At what biaxial strain in the (11-20) plane does MoSe2 (P6_3/mmc) reach a minimum optical phonon frequency of 22.31 cm⁻¹, to within 0.80 cm⁻¹? I run HSE06+D3 calculations in VASP 6.6.1 to answer that. The available runs cover -3, -1.5, 0, +1.5 and +3 %, with nothing in between.

Starting at -1.5 %, I get a value of 27.14 cm⁻¹.

The value is too high. With only one run I cannot tell the direction, so I try 0 % next and get 22.76 cm⁻¹.

This meets the target 22.31 cm⁻¹ within the tolerance, so no further runs are needed.